Sought: the biaxial strain in the (001) plane at which the strain normal to the plane of BaScInSi2 (Cmmm) reaches 1.269 %, within 0.300 %. This is answered by calculations with PBE in VASP 6.6.1. Calculations are possible at -2.4, -1.2, +1.2 and +2.4 % and at no other setting.

At +2.4 %, the first result is −3.517 %.

So far the result is too low. It is known that a crystal that is stretched in a plane usually gets thinner across it. The next setting was therefore −1.2 %, which gave 1.428 %.

This is within the tolerance of the target, and the search ends.

Interpolation between runs puts exactly 1.269 % at about −1.08 %.